This search looks for the biaxial strain in its plane at which MnH2O2 (single layer) reaches a band gap of 0.95 eV, within 0.01 eV. I ran the calculations with r2SCAN in VASP. My runs are restricted to a fixed set of settings, namely -1, 0, +1 and +2 %.

Starting point: +2 %, result 1.02 eV.

Because the first result was too high at the extreme setting, only one side of the range is left to search. I took +1 % next and obtained 0.95 eV.

The result lies within the tolerance of the target, so no further runs are needed.